### Candidates from films with (010) faces for a required ionisation energy

Which of 10 films with (010) faces has an ionisation energy of 6.09 eV, within 0.06 eV? The ionisation energy is calculated with PBEsol in GPAW 26.7.0, one candidate at a time. Before these runs the structures were relaxed with a different method, LDA.

From previous calculations, the band gap of each candidate is as follows.

```
candidate        crystal structure                    film  band gap (eV)
Li3Zn2SbO6(010)               C2/m                  13.4 Å            2.5
Si2GeN4(010)                P2_1/m                   7.4 Å            1.0
Si2N2O(010)                 Cmc2_1                   5.5 Å            2.9
ZrPbS3(010)                   Pnma                   7.4 Å            1.5
Ta2O5(010)                    Cmmm                  19.3 Å            0.7
ZnCd2Te2Se(010)               Imm2                   8.7 Å            1.2
ZnHg2Te2S(010)                   –  13 Å, S at the surface            0.3
Ge2Sb2Se5(010)                  Cm                  11.2 Å            0.5
SrLiSb(010)                   Pnma                   9.5 Å            1.1
HfSnS3(010)                   Pnma                   7.4 Å            1.5
```

Earlier results for films with (010) faces show that those with a larger band gap mostly have a higher ionisation energy. Used this to choose the next candidate.

First candidate: ZnHg2Te2S(010), ionisation energy 5.09 eV. Result below target. Next candidate ZnCd2Te2Se(010), whose band gap of 1.2 eV is larger. It gives 5.16 eV. That is below the target. Moved to a larger band gap with Li3Zn2SbO6(010), at 2.5 eV. Result: 5.59 eV. The value is too low, so the next pick has a larger band gap. Si2N2O(010), with 2.9 eV, gives 6.13 eV. Match found: this is the crystal that was looked for. Search closed.